The volume per atom of AuSn (NiAs type) as a function of strain along [0001] under uniaxial stress: locating a target value

The question is at which strain along [0001] under uniaxial stress the volume per atom of AuSn (NiAs type) reaches 22.72 Å³, within 0.01 Å³. We answer it with AM05 calculations in SIESTA. For this question, only the settings -1.5, -0.75, 0, +0.75 and +1.5 % are open to us in the runs.

The starting point is 0 %, with a result of 22.79 Å³. Known from physics: stretching a crystal usually gives it more volume. With the current value too high, the search moves to -1.5 % and obtains 22.65 Å³. The last two runs, joined by a straight line, point to roughly -0.75 %. At -0.75 %, the nearest setting available, the result is 22.72 Å³. The target is reached within the tolerance after three runs, and the search is complete.